## Determination of the biaxial strain in the plane normal to [001] that yields a target energy above the undeformed crystal in Ag (fcc)

At which biaxial strain in the plane normal to [001] does the energy above the undeformed crystal of Ag (fcc) attain 6.5 meV/atom, within a tolerance of 0.5 meV/atom? This question is addressed by r2SCAN calculations in the unnamed plane-wave code. Calculations could be carried out only at -3, -2.5, -2, -1.5, -1 and -0.5 %.

The first run, at -2 %, gives 4.1 meV/atom.

The value obtained so far is too low. Since the energy rises as the crystal is deformed further, the next run used -2.5 %, which gave 6.7 meV/atom. This value lies within the tolerance, and the search therefore ends after two runs.